Finding a crystal with a chosen minimum direct gap among crystals that contain titanium

This section describes a search over 13 crystals that contain titanium. The target is a minimum direct gap of 0.63 eV, with a tolerance of 0.10 eV, and each minimum direct gap is computed with PBE in CP2K 2026.2, one candidate at a time. The table below gives the mean nearest-neighbour distance for each candidate, taken from earlier calculations.

| candidate | mean nearest-neighbour distance (Å) |
|---|---|
| ZrHfTi2O8 (Imm2) | 1.980 |
| Ti3GeO8 (C2) | 1.791 |
| KLaZrTiO6 (P2/m) | 2.138 |
| Y2Ti2O7 (C2/m) | 1.915 |
| LaTiNO2 (I2_12_12_1) | 2.091 |
| Ca2TiGeO6 (P4/mmm) | 2.062 |
| ZrHf2TiO8 (I-42m) | 1.979 |
| Ca3Ti2SnO9 (Amm2) | 1.994 |
| ZrTiS4 (P2_12_12) | 2.392 |
| TiO2 (Pa-3) | 2.000 |
| TiAl2Ru (F-43m) | 2.666 |
| Ba2HfTiO6 (Amm2) | 2.146 |
| ZrTiGe2O6 (R3m) | 1.960 |

In crystals that contain titanium, as earlier results show, the minimum direct gap mostly decreases as the mean nearest-neighbour distance becomes larger. This served as our guide in the search.

1. For ZrHf2TiO8, the first candidate, the calculated minimum direct gap is 3.44 eV.
2. Too high, so we move to a larger mean nearest-neighbour distance. The candidate TiAl2Ru has 2.666 Å and gives 0.41 eV.
3. The result is below the target. We therefore pick ZrTiS4, whose mean nearest-neighbour distance is smaller at 2.392 Å, and obtain 0.64 eV.

Since this crystal meets the target, we stop here.